**Exercise: the strain along [100] under uniaxial stress that gives MnCoB2 (Pmn2_1) a chosen mean nearest-neighbour distance**

At what strain along [100] under uniaxial stress is the mean nearest-neighbour distance of MnCoB2 (Pmn2_1) equal to 1.9764 Å, within 0.0004 Å? We answer with PET-OMat-S runs in UPET 0.3.1. The search is restricted to -1, -0.5, 0, +0.5 and +1 %, since no other settings can be run.

A first run at 0 % yields 1.9749 Å. Because stretching a crystal usually moves its atoms apart, a result that is too low calls for +1 % next. It gives 1.9776 Å. A linear estimate gives about +0.56 %. The nearest setting that can be run is +0.5 %. It gives 1.9761 Å. Within tolerance at +0.5 %, with 1.9761 Å. Total: three runs.